**Setting the strain along [110] under uniaxial stress to reach a target volume per atom in KVCuN2 (P-4m2)**

The aim was a volume per atom of 14.751 Å³ for KVCuN2 (P-4m2), within 0.020 Å³, by varying the strain along [110] under uniaxial stress. Calculations used PBEsol in VASP 6.6.1. Only -2, -1, 0, +1 and +2 % are available as settings for the runs.

The run at -1 % gives 14.856 Å³.

It is known that stretching a crystal usually gives it more volume. The result so far was too high, so the next setting was -2 %. This gave 14.742 Å³.

The search stops here, since the result matches 14.751 Å³ within the tolerance.

From interpolation between the runs, we estimate that 14.751 Å³ is met exactly at about -1.92 %.